At which biaxial strain in the (0001) plane does Ti (hcp) reach a c-axis product of resistivity and mean free path of 9.77 ×10⁻¹⁶ Ω m², within 0.09 ×10⁻¹⁶ Ω m²? We answer that by running PW91 calculations in VASP 6.6.1. Keep in mind that the choices are -1.5, 0, +1.5 and +3 %. We can't do a run at any other setting.

The first run, at 0 %, gives 10.06 ×10⁻¹⁶ Ω m².

The value is above the target, but one run doesn't tell us which way to move. At +1.5 % we get 10.78 ×10⁻¹⁶ Ω m².

Wrong direction, so we go the other way, to -1.5 %, and get 9.82 ×10⁻¹⁶ Ω m².

So we're within the tolerance, and that ends the search.